Share of Pt replaced by Pd needed for the target mean nearest-neighbour distance of Pt2SiGe (Pmc2_1)

We look for the share of Pt replaced by Pd at which Pt2SiGe (Pmc2_1) has a mean nearest-neighbour distance of 2.4513 Å, within 0.0009 Å. All runs use PET-MAD-S 1.6 in UPET. Only the settings 0, 25, 50, 75 and 100 % are available for runs.

We start at 0 % and obtain 2.4456 Å. Result of the first run: too low, at the end of the range of settings. The search therefore continues on the one remaining side, with 25 %, which gives 2.4458 Å. Right direction, too short a step. We continue to 50 % and get 2.4517 Å. The target, 2.4513 Å, is met within tolerance. Search complete. By interpolation, the value would be exactly 2.4513 Å at about 48.3 %.

All runs described above, in the order made:

| share replaced (%) | mean nearest-neighbour distance (Å) |
|---|---|
| 0 | 2.4456 |
| 25 | 2.4458 |
| 50 | 2.4517 |